At which share of Al replaced by Sc does the mean nearest-neighbour distance of Al2GaBN4 (Aem2) reach 1.7401 Å, within 0.0020 Å? Calculations with PBE in VASP 6.6.1 should answer this. Calculations can be done at 0, 25, 50, 75 and 100 % and at no other setting.

At 0 %, the result is 1.7346 Å.
Too low on the first run, at the edge of the range. Only one direction is left to search. With 25 %, the result is 1.7408 Å.
Close enough to the target of 1.7401 Å. The search ends after two runs.